Search over pressure for a chosen density of BaSnO3 (R-3)

For BaSnO3 (R-3), the pressure that gives a density of 6.9 g/cm³, within 0.1 g/cm³, is sought with PBEsol calculations in VASP. Only the settings 0, 5, 10, 15 and 20 GPa are available for runs.

The search starts at 0 GPa and gets 6.3 g/cm³. It is known that pressure raises the density. With the current value too low, the next setting is 5 GPa, giving 6.6 g/cm³.

A linear estimate from the last two runs puts the target near 10.0 GPa. The closest setting, 10 GPa, yields 6.9 g/cm³. The result lies within tolerance, and the search is complete after three runs.